Target: a band gap of 1.54 eV, within 0.05 eV, among 8 crystals that contain mercury. Candidates were calculated one by one with PBE+D3 in CP2K. The geometries used here come from an earlier relaxation with PBEsol. For all candidates the mean atomic mass is already available:

```json
[
  {"candidate": "In2HgSe4 (I-4)", "mean atomic mass (u)": 106.59},
  {"candidate": "HgAl2Se4 (I-4)", "mean atomic mass (u)": 81.49},
  {"candidate": "ZnHgSeS (R3m)", "mean atomic mass (u)": 94.25},
  {"candidate": "Hg2SeS (P3m1)", "mean atomic mass (u)": 128.05},
  {"candidate": "Al3InHg2Se8 (C2)", "mean atomic mass (u)": 87.77},
  {"candidate": "ZnHg2Te3 (Cc)", "mean atomic mass (u)": 141.56},
  {"candidate": "Zn2Cd3HgTe6 (P1)", "mean atomic mass (u)": 119.51},
  {"candidate": "Sr3Ca3ZnAu2Hg (Amm2)", "mean atomic mass (u)": 104.30}
]
```

Among earlier results for crystals that contain mercury, those with a higher mean atomic mass mostly have a smaller band gap, which guides the choice here.

We began with In2HgSe4, which gives 0.61 eV.

That is too low, so next is a crystal with a lower mean atomic mass: HgAl2Se4, at 81.49 u. It gives 1.56 eV.

HgAl2Se4 meets the target with 1.56 eV, after two runs.